**A search over the strain along [001] under uniaxial stress for a target transverse strain of Sn (diamond)**

We seek the strain along [001] under uniaxial stress at which Sn (diamond) has a transverse strain of 0.54 %. A deviation of 0.06 % is accepted. The transverse strain is calculated with PBEsol, using VASP 6.6.1. Only the settings -1.6, -0.8, +0.8 and +1.6 % can be computed. Values between them are not available.

The search starts at +1.6 %, which gives -0.54 %. The current value is too low. We recall that a crystal that is stretched in one direction usually shrinks across it. This points to +0.8 % as the next setting, and the calculation gives -0.27 %. A straight line through the last two runs reaches the target at about -1.60 %. The nearest available setting is -1.6 %. It gives 0.56 %. The target of 0.54 % is thus met. The search required three runs.